Target: a density of 7.31 g/cm³ for CdS (wurtzite), within 0.09 g/cm³. Variable: share of Cd replaced by Hg. Method: PBEsol in Quantum ESPRESSO. Only the following settings are available: 0, 33.3, 50, 83.3 and 100 %.

The first run is at 100 %. It gives 7.58 g/cm³. The first run used a setting at one end of the range. Its result was too high. Only settings on one side remain. The next run uses 50 % and gives 6.23 g/cm³.

From the last two runs, a straight line puts the target at about 90 %. At 83.3 % the value is 7.13 g/cm³. No setting meets the tolerance. 83.3 % and 100 % are neighbouring settings. The target 7.31 g/cm³ lies between their results, but neither result is close enough. The closer one is 83.3 %, with 7.13 g/cm³. A straight line between the two results reaches the target at about 90 %.